This search looked for a crystal among 9 crystals with the Heusler structure with a minimum optical phonon frequency of 199.1 cm⁻¹, within 6.0 cm⁻¹. The minimum optical phonon frequency was computed one candidate at a time, with PBEsol in VASP. The following table gives the volume per atom of the candidates, which had been calculated earlier.

| candidate | volume per atom (Å³) |
|---|---|
| ScNi2Sn | 14.7 |
| ScPt2Sn | 17.4 |
| ScPd2Sn | 17.1 |
| Cs2HgSe | 37.8 |
| ZrInNi2 | 15.1 |
| Ti2NiMo | 14.0 |
| VAlOs2 | 13.4 |
| Ni2CuSi | 10.7 |
| MnPd2Ge | 14.3 |

The choice was guided by earlier results for crystals with the Heusler structure, in which a larger volume per atom was mostly found together with a lower minimum optical phonon frequency. The search began with ScPd2Sn. Its minimum optical phonon frequency came out as 79.4 cm⁻¹. Because the result was too low, the search turned to a smaller volume per atom. Ni2CuSi, with a volume per atom of 10.7 Å³, gave 197.0 cm⁻¹. This matched the target of 199.1 cm⁻¹, and the search was stopped.